**Finding the share of Mg replaced by Zn that gives MgF2 (rutile) a chosen lattice parameter c**

For MgF2 (rutile), I searched for the share of Mg replaced by Zn that gives a lattice parameter c of 3.057 Å within 0.004 Å, using calculations with PBEsol in VASP. Runs were possible only at 0, 25, 50, 75 and 100 %, so I had to choose from these values.

The first calculation was at 100 %, and the result was 3.139 Å.

Since I had started at one end of the range and the result was too high, I could only move in one direction. I chose 50 % next, and it gave 3.099 Å.

Since the change was in the right direction but too small, I continued to 0 % and got 3.055 Å.

Because this result is within the tolerance of the target, I did not need any further runs.

From an interpolation between the runs, 3.057 Å itself would be reached at about 2.3 %.